We want the pressure at which GaMo3 (Pm-3n) has a volume per atom of 14.718 Å³. A deviation of up to 0.010 Å³ is acceptable. The calculations use PBEsol in VASP. The allowed settings are 0, 1.5, 3 and 4.5 GPa, and no others.

We begin at 0 GPa. The result is 14.811 Å³. We have a value that is too high. It is known that pressure lowers the volume per atom. That points the search toward 3 GPa. With 3 GPa we obtain 14.638 Å³. A straight line through the last two runs reaches the target at about 1.6 GPa. The nearest available setting is 1.5 GPa. It gives 14.723 Å³. That is close enough to 14.718 Å³. No further run is needed.